Mean nearest-neighbour distance of FeCo2Si6 (P-3m1) as a function of strain along [0001] under uniaxial stress

At which strain along [0001] under uniaxial stress does the mean nearest-neighbour distance of FeCo2Si6 (P-3m1) reach 2.2948 Å, within 0.0008 Å? We answer this with PBEsol calculations in VASP. Runs are only possible at the settings -2, -1, 0, +1 and +2 %.

The search begins at 0 %, with a result of 2.3004 Å. Stretching a crystal usually moves its atoms apart. With the value so far too high, the search continues at -1 %, which yields 2.2942 Å. With this result inside the tolerance, the search is complete.